### The electron affinity of films that contain fluorine: locating a chosen value

One at a time, 12 films that contain fluorine are calculated with PBEsol in GPAW 26.7.0 until one shows an electron affinity of 5.1 eV, within 0.2 eV. Values of the mean nearest-neighbour distance for all candidates are available from earlier calculations and appear below.

```
candidate         crystal structure                    film  mean nearest-neighbour distance (Å)
NaF(110)                  rock salt                   9.8 Å                               2.2627
SrBrF(100)                   P4/nmm                  10.4 Å                               2.6541
TiTl2F6(11-20)                P-3m1                   5.9 Å                               2.0506
BaCdPF(100)                  P4/nmm                   8.6 Å                               2.5523
CsBrF(110)                   I4/mmm                  12.1 Å                               2.5709
ZnF2(110)                    rutile                  13.3 Å                               1.9913
Sr2Zn2AsPF2(100)                  –   8 Å, P at the surface                               2.3909
CsBiBrF5(11-20)                   –  8 Å, Br at the surface                               2.2201
NaAsF6(001)                   Fm-3m                  12.1 Å                               1.8228
Cs2InAgF6(110)                Fm-3m                   9.6 Å                               2.2961
KAsF6(11-20)                    R-3                  11.1 Å                               1.8970
RbF(001)                  rock salt                  14.0 Å                               2.7743
```

The choice is guided by earlier results for films that contain fluorine: in these, a larger mean nearest-neighbour distance mostly comes with a smaller electron affinity.

First comes RbF(001), with an electron affinity of 0.7 eV.

The value falls short, so the choice falls on a smaller mean nearest-neighbour distance: ZnF2(110) (1.9913 Å) yields 5.2 eV.

The crystal thus meets the target within the tolerance, and the search ended.